How the mean nearest-neighbour distance of TaC (rock salt) depends on share of Ta replaced by V

I ran r2SCAN in the unnamed code to find the share of Ta replaced by V at which TaC (rock salt) reaches a mean nearest-neighbour distance of 2.1235 Å. The tolerance was 0.0080 Å. At the moment the only settings I can compute are 0, 25, 50, 75 and 100 %.

I started at 50 %. That gives 2.1618 Å. The value is above the target. With a single run the direction is unclear, so I tried 75 %. That gives 2.1241 Å. That result meets the target within the tolerance. No further runs are needed.